Selecting from crystals of three elements by minimum direct gap

There are 13 crystals of three elements to choose from. The aim is a minimum direct gap of 6.45 eV, within 0.09 eV. Candidates are calculated one after the other with G0W0@r2SCAN in VASP 6.6.1. The structures used here come from an earlier relaxation with PBEsol. The table gives the mean atomic mass of each candidate. These values are known in advance.

```
candidate,structure,mean atomic mass (u)
TiSi3O8,Cmmm,21.7
Si5GeN8,I-4,23.2
CsPbBr3,cubic perovskite,116.0
Si3Ge3N8,R3,29.6
Ca2MgS3,Immm,33.4
Si3GeO8,Cmmm,23.7
SiC2N4,Pn-3m,15.4
Ca2MgO3,Immm,25.4
Ca2MgSe3,Immm,56.9
LiTaO3,R3c,47.2
NaHS,Pmc2_1,18.7
Si3SnO8,Cmmm,27.6
Cs2PtCl6,Fm-3m,74.8
```

We draw on earlier results for crystals of three elements. In these, a higher mean atomic mass usually comes with a smaller minimum direct gap. The search is guided accordingly.

A first calculation, for Si3SnO8, gives a minimum direct gap of 6.18 eV. The result lies below the target. We therefore turn to a crystal with a lower mean atomic mass: TiSi3O8, at 21.7 u. Its value is 4.21 eV. The rule of thumb fails for TiSi3O8. Its result lies further from the target. So the mean atomic mass is only a partial guide, and the search continues. Since the value is too low, the next candidate should have a lower mean atomic mass. We chose SiC2N4, with 15.4 u, and found 6.41 eV. The result matches the target of 6.45 eV. This crystal is the one sought.